Aim of these runs: find the pressure at which the band gap of TaNb2AsO10 (Pm) comes to 2.08 eV within 0.03 eV. Method: GLLB-SC, program: GPAW 26.7.0. Before these calculations I had relaxed all crystal structures with r2SCAN. The settings available to me are 0, 4, 8, 12 and 16 GPa, and no others.

Run 1, at 0 GPa, gives 1.81 eV. With the first run at an end of the range and its value too low, only settings on one side remain. I tried 8 GPa and got 1.92 eV.

The linear estimate from the last two runs is about 19.6 GPa. Nearest setting available: 16 GPa. Result: 2.16 eV. Taking the last two points as a straight line puts the target at roughly 13.3 GPa, so I go to 12 GPa, the nearest setting. It gives 2.02 eV. Between 12 GPa and 16 GPa there is no further setting to try. Their results bracket 2.08 eV, but neither falls within the tolerance. I note 12 GPa as the closest, with 2.02 eV, and a linear estimate of about 13.7 GPa for where 2.08 eV would be reached.